Finding the pressure that gives Ca3PbO (Pm-3m) a chosen mean nearest-neighbour distance

Which pressure gives Ca3PbO (Pm-3m) a mean nearest-neighbour distance of 2.611 Å, within 0.002 Å? To find out, we calculate the mean nearest-neighbour distance with PBE in SIESTA at several settings. Only the settings 0, 1, 2 and 3 GPa are open to calculation, and no values in between can be tried.

Starting at 0 GPa, we find 2.641 Å. So far the value is too high. Physics gives a clear hint here: pressure usually brings the atoms closer together. Following that hint, we move to 1 GPa and obtain 2.625 Å. A linear estimate from the last two runs puts the target near 1.9 GPa. The nearest setting we can use is 2 GPa, and it gives 2.610 Å. This meets the tolerance, and no further runs are needed.